Tuning the lattice parameter c of Li (hcp) by share of Li replaced by Zn

Goal: find the share of Li replaced by Zn that brings the lattice parameter c of Li (hcp) to 4.9912 Å within 0.0300 Å, using PBE calculations in VASP 6.6.1. Runs are available only at 0, 16.7, 50 and 83.3 %.

Starting point: 16.7 %, with a result of 4.7319 Å. That is too low, and one run does not tell me which direction to go, so I tried 83.3 % next. It gives 4.3383 Å.

The change went the wrong way, so the next setting is 0 %, on the opposite side. It yields 4.9960 Å. This is close enough to the target of 4.9912 Å, and the search ends after three runs. If I interpolate between the runs, 4.9912 Å itself would fall at about 0.3 %.